The target is a density of 6.061 g/cm³ for Ba2ZrTiO6 (P4/mmm), with a tolerance of 0.010 g/cm³, and the setting to be varied is the biaxial strain in the (001) plane. The calculations are done with PBE in VASP 6.6.1. The calculations are possible at the settings -0.75, 0, +0.75 and +1.5 % and at no others.

The search begins at 0 %, where the result is 6.027 g/cm³. So far the value is too low. Since stretching a crystal usually lowers its density, the next setting should lie on the side that corrects this, and -0.75 % was chosen. It gave 6.090 g/cm³. Between the neighbouring settings -0.75 % and 0 %, the result passes through the target of 6.061 g/cm³, but neither setting itself lies within the tolerance. A straight line between their results suggests the target would be reached at about -0.40 %. The closest actual result is that of -0.75 %, namely 6.090 g/cm³.